The task is to find the biaxial strain in the (110) plane that brings the density of SiC (zinc blende) to 3.432 g/cm³ within 0.007 g/cm³. I use Tersoff in LAMMPS for each run. The settings available to me are -2.25, -1.5, -0.75 and 0 %, and nothing in between.

My first calculation is at 0 %, and the result is 3.301 g/cm³.
The result is too low. I know that stretching a crystal usually lowers its density, so the next setting is -1.5 %. It gives 3.389 g/cm³.
I draw a straight line through the last two results. It meets the target near -2.23 %, so I run at -2.25 %, the closest setting, and get 3.432 g/cm³.
The result lies within the tolerance, and I end the search.